The task is to pick, from 11 crystals of space group Imm2, a crystal whose minimum optical phonon frequency is 34.33 cm⁻¹, within 3.00 cm⁻¹. The minimum optical phonon frequency is computed with PET-OMat-S in UPET, one candidate after another.

Here is the bulk modulus for each candidate, taken from earlier calculations:

```
candidate    bulk modulus (GPa)
TaNbWC3                  310.15
Si2GeSnC2                 92.36
Al5As3P2                  72.54
TaSi2Ge2C                103.70
Lu3PdPt2Bi3               88.30
Ga2In3Sb4As               40.59
TiTa2MoO8                196.69
Mg2Cd3SeS4                69.08
Hf2NbCN2                 253.18
Al2GaIn2P5                71.14
TiWAs2                   154.63
```

Earlier results for crystals of space group Imm2 suggest that a higher bulk modulus usually goes with a higher minimum optical phonon frequency, and we use that to guide the choice. Starting with Al5As3P2, the calculated minimum optical phonon frequency is 78.78 cm⁻¹. That is too high, so the next candidate should have a lower bulk modulus: Ga2In3Sb4As, with 40.59 GPa. It gives 33.39 cm⁻¹. This crystal matches the target within tolerance, which ends the search.